Task: find the biaxial strain in the (0001) plane that brings the mean nearest-neighbour distance of Sb2TeSeS (R3m) to 2.913 Å (tolerance 0.001 Å). Method: PBE+D3, program: SIESTA 5.4.2. The set of settings for which results can be obtained is limited to -0.75, 0, +0.75 and +1.5 %.

First run: 0 %, result 2.899 Å. The value so far is too low. Since stretching a crystal usually moves its atoms apart, the next run uses +0.75 %. It gives 2.906 Å. The linear estimate from the last two runs is about +1.50 %. The next run is at the nearest setting, +1.5 %, and gives 2.913 Å. This meets the target 2.913 Å within the tolerance. The search ends, having taken three runs.